This page tracks a search through 13 crystals of space group Cm that contain oxygen for a volume per atom of 11.541 Å³ within 0.200 Å³, with each candidate calculated separately in Quantum ESPRESSO at the LDA level. Below, each candidate is shown with its mean atomic mass, known beforehand.

```
candidate    mean atomic mass (u)
In2Cd3SnO8                  58.11
Mg2Ti3SnO10                 29.43
MgZn2O3                     33.84
Mg2TiSn3O10                 38.29
Sc2AlGaO6                   28.26
Al2GaInO6                   33.45
TiVO4                       27.13
CrPdSeO                     63.35
SiGePb2O6                   61.11
AlGaIn2O6                   42.23
BaZr2PbO6                   62.30
LaYSc2O6                    41.37
In2Cd3SiO8                  51.64
```

Among crystals of space group Cm that contain oxygen, a higher mean atomic mass has mostly gone together with a larger volume per atom in earlier results. We use this to choose the next candidate.

The first candidate is TiVO4, and its volume per atom comes out as 11.131 Å³.

Below target. A candidate with a higher mean atomic mass is taken: Mg2Ti3SnO10, mean atomic mass = 29.43 u, giving 11.448 Å³.

Since the result agrees with the target value, 11.541 Å³, within the tolerance, this is the crystal we wanted.